**Share of Se replaced by S as a control parameter for the lattice parameter a of ZnIn2Se4 (P-42m)**

The lattice parameter a of ZnIn2Se4 (P-42m) was calculated with VASP at the PBEsol level for several values of the share of Se replaced by S, until a value of 5.519 Å was reached within 0.010 Å. Runs can be performed only at the settings 0, 25, 50, 75 and 100 %, and no intermediate values are accessible.

At 25 %, a value of 5.693 Å was obtained.
A second run at 75 % was made to determine the direction, since the first value was too high. It yielded 5.582 Å.
The result moved toward the target without reaching it. A run at 100 %, further in the same direction, gave 5.525 Å.
Agreement within the tolerance was thereby reached after three runs, and the search was ended.